## A screen of crystals of three elements for a chosen elastic constant C11

Which of 13 crystals of three elements has an elastic constant C11 of 202.60 GPa, within 10.00 GPa? The elastic constant C11 is calculated for one candidate at a time with r2SCAN in the unnamed plane-wave code.

As a starting point, the table below gives the mean nearest-neighbour distance of each candidate, taken from earlier calculations.

```
candidate,structure,mean nearest-neighbour distance (Å)
MoSiAs,P4/nmm,2.559
ScInTe2,R-3m,3.059
Cd2SeS,P4/mmm,2.784
Si4SnC5,I-4m2,1.923
YGa3N4,Pm-3m,2.231
TiRuGe,P4/nmm,2.586
TiTaGe2,R-3m,2.590
Ca3SiN,Pm-3m,2.590
NbVMo,I4mm,2.681
Lu3PbS4,Pm-3m,2.764
Cu2RuMo,P4/mmm,2.560
CdTiO3,R3c,1.938
Ta2NbN3,P-6,2.079
```

Among crystals of three elements, a larger mean nearest-neighbour distance has mostly gone together with a lower elastic constant C11 in earlier results, and the choice of candidates is guided by this.

Starting with Si4SnC5, we obtain an elastic constant C11 of 469.05 GPa. Since the result is too high, the next candidate should have a larger mean nearest-neighbour distance. We choose TiTaGe2, with 2.590 Å, and obtain 214.91 GPa. The value exceeds the target, so we turn to a larger mean nearest-neighbour distance and calculate NbVMo (2.681 Å), which yields 327.02 GPa. Against the expected trend, NbVMo moves the result away from the target, which shows that the mean nearest-neighbour distance is not all that counts. We continue the search. With the result above the target, we continue with Cd2SeS, whose mean nearest-neighbour distance is larger at 2.784 Å. It gives 122.95 GPa. From the last two results, a linear estimate suggests a mean nearest-neighbour distance of about 2.744 Å. We therefore calculate Lu3PbS4, whose mean nearest-neighbour distance of 2.764 Å is the closest left, and obtain 208.48 GPa. With this result, the crystal sought has been found, after five runs in total.